For 15 crystals that contain bismuth, the minimum direct gap is calculated with r2SCAN+D3(BJ)-ATM in the unnamed plane-wave code, candidate by candidate, until one reaches 3.03 eV within 0.10 eV. Values of the volume per atom, known from earlier calculations, are available for every candidate:

| candidate | structure | volume per atom (Å³) |
|---|---|---|
| LaAl2BiO6 | R32 | 10.765 |
| LaSc2BiO6 | R3 | 13.420 |
| NbBiC2 | P6_3mc | 19.273 |
| Ba2TaBiO6 | Fm-3m | 15.829 |
| Ca4Bi2O | I4/mmm | 26.040 |
| Ba2TaBiO6 | R-3 | 15.671 |
| LaBiO4 | C2/c | 14.749 |
| Bi2O3 | Fdd2 | 17.151 |
| Li3LaBi2 | P-3m1 | 24.081 |
| BiVO4 | I4_1/a | 12.607 |
| BiSbS3 | P2_1/m | 26.046 |
| BaNaTiBiO6 | F-43m | 13.175 |
| Bi2Sb2Te3Se3 | Cm | 31.138 |
| K2TaBiO6 | Fm-3m | 13.412 |
| CaBiS2F | P4/nmm | 21.265 |

Among crystals that contain bismuth, a larger volume per atom mostly goes with a smaller minimum direct gap, according to earlier results. This guides the choice of candidates. The first candidate is Bi2Sb2Te3Se3, with a minimum direct gap of 0.70 eV. To raise the result, the search moves to a smaller volume per atom, choosing Ba2TaBiO6 (Fm-3m) (15.829 Å³). Its result is 2.98 eV. The result is close enough to the target, and the search stops at this crystal.